We seek the biaxial strain in the (10-10) plane at which GeSn2Te2Se (P-3m1) has a volume per atom of 28.83 Å³, within 0.03 Å³. The answer comes from PBE calculations in VASP 6.6.1. Only the settings -1.5, -1, -0.5 and 0 % are available for runs.

A first run at 0 % gives 29.22 Å³. The value so far is too high. It is known that stretching a crystal usually gives it more volume. The next run therefore used -0.5 % and gave 29.03 Å³. Drawing a straight line through the last two results gives about -1.03 %. The run at -1 %, the nearest setting, yields 28.85 Å³. This is close enough to the target of 28.83 Å³. The search stops here.